**Searching crystals of two elements for a chosen maximum zone-centre phonon frequency without LO shift**

Among 14 crystals of two elements, we look for one whose maximum zone-centre phonon frequency without LO shift is 384 cm⁻¹, give or take 20 cm⁻¹, using PET-OMat-S in UPET to calculate one candidate after another. The following table lists the known mean atomic mass of each candidate.

```
candidate    structure  mean atomic mass (u)
Cu3Pt2        P6_3/mmc                   116
Rh3Mo7            P3m1                    98
Fe3Co2          I4/mmm                    57
Hf2C              R-3m                   123
HfO2          fluorite                    70
LuFe2      cubic Laves                    96
SrAl4           I4/mmm                    39
RhW             P4/mmm                   143
GaAs          wurtzite                    72
TiH2          fluorite                    17
Co3Pd            P-3m1                    71
Mg4N             Pm-3m                    22
Sn3N4            I-43d                    59
Al3Rh         P6_3/mmc                    46
```

A pattern from earlier results for crystals of two elements helps here: those whose mean atomic mass is higher mostly have a maximum zone-centre phonon frequency without LO shift that is lower. Calculated first, Co3Pd yields a maximum zone-centre phonon frequency without LO shift of 275 cm⁻¹. The value falls short, which calls for a lower mean atomic mass. Next comes Fe3Co2, with 57 u, and it yields 284 cm⁻¹. That is too low, so the next candidate should have a lower mean atomic mass: Al3Rh, at 46 u. It gives 370 cm⁻¹. That matches the target of 384 cm⁻¹ within the tolerance, so the search ends with this crystal.